What strain along [1-100] under uniaxial stress puts the maximum zone-centre phonon frequency without LO shift of InAgO2 (R-3m) at 629.0 cm⁻¹? Within 0.4 cm⁻¹ is good enough. We try settings one by one with LDA in SIESTA. The choices are -2.4, -1.2, 0, +1.2 and +2.4 %. Those are the only settings we can run.

Let's begin at 0 %. We get 626.5 cm⁻¹. The value is too low. To see which way it moves, we need a second run. At −2.4 % it's 630.3 cm⁻¹.

A linear estimate from the last two runs says about −1.6 %. Closest available is −1.2 %. It gives 629.0 cm⁻¹. That is close enough to 629.0 cm⁻¹. The search is done after three runs.